Using MACE-MPA-0 in MACE, we search for the pressure that gives Ti2PN (P4/mmm) a change in volume per atom of -5.0 %, within 0.2 %. Only the settings 3, 6, 9 and 12 GPa were available for the calculations.

The first run, at 3 GPa, gives -1.4 %.

Because the starting setting was already at the edge of the range, a result that is too high leaves the search with only one direction to move in. Trying 9 GPa next gives -3.8 %.

Going by a straight line through the last two runs, the target lies at about 12.0 GPa. So the next run is at 12 GPa, the nearest possible setting, which gives -5.0 %.

With this result inside the tolerance, we can stop the search.